Among 11 indium-doped crystals, the aim is a substitution energy of 0.98 eV within 0.20 eV. Candidates are calculated one after another with r2SCAN+rVV10 in the unnamed code.

For each candidate, earlier calculations provide the change in volume per atom:

```
candidate    crystal structure                      defect  change in volume (%)
Mg3Zn2O5                I4/mmm  In-doped, cell of 50 atoms                   2.8
Bi2SeO2                 I4/mmm  In-doped, cell of 25 atoms                  -1.2
ZnCd2Te3                  Imm2  In-doped, cell of 30 atoms                   2.5
TiAg                    P4/nmm  In-doped, cell of 32 atoms                   0.8
Ti3PbO7                 P2_1/m  In-doped, cell of 44 atoms                  -0.9
BaHfN2                  P4/nmm  In-doped, cell of 32 atoms                   0.3
SnSb2Te2Se2                R3m  In-doped, cell of 28 atoms                  -1.4
Pb2Bi2Te5                P-3m1  In-doped, cell of 36 atoms                  -0.8
BaBBiS4                    P-1  In-doped, cell of 42 atoms                   1.7
ZnHgSn2Sb4                 I-4  In-doped, cell of 32 atoms                  -0.5
TiZnO3                     R3c  In-doped, cell of 40 atoms                   1.4
```

Guiding the choice is a trend seen in earlier results for indium-doped crystals: a larger change in volume per atom mostly goes with a higher substitution energy.

The search begins with In-doped TiAg, which gives -0.27 eV.

Too low. Moving to a larger change in volume per atom, the next choice is In-doped BaBBiS4 (1.7 %), which yields 1.03 eV.

This is the crystal that was looked for, and the search ends here.